To find the biaxial strain in the (001) plane at which BaMnSb2 (I4/mmm) has a volume per atom of 30.23 Å³ (within 0.03 Å³), I ran a series of PET-OMat-S calculations in UPET. Please keep in mind that only -1, -0.5, 0, +0.5 and +1 % can be computed. Intermediate settings are not accessible.

At +0.5 %, the calculation gives 30.69 Å³.

Because stretching a crystal usually gives it more volume, and the current value is too high, the appropriate next step is 0 %. The run there gives 30.54 Å³.

Drawing a straight line through the two most recent points puts the target near -1.03 %, so the next run is at -1 %, the closest setting available, and it yields 30.23 Å³.

This meets the target within the tolerance. The search is complete after three runs.